The aim is to find the thickness of a film with (0001) faces at which In2O3 (R-3c) has a minimum direct gap of 1.234 eV, to within 0.020 eV. The runs use PBEsol in GPAW. The available settings are 7.3, 9.7, 12.1 and 14.6 Å, and no others.

We start at 12.1 Å and get 1.299 eV. The value is above the target. To see which way the setting acts, we try 7.3 Å and get 1.629 eV. The result moved away from the target, so we go to the other side, at 14.6 Å, and get 1.243 eV. Close enough to the target of 1.234 eV. The search ends after three runs.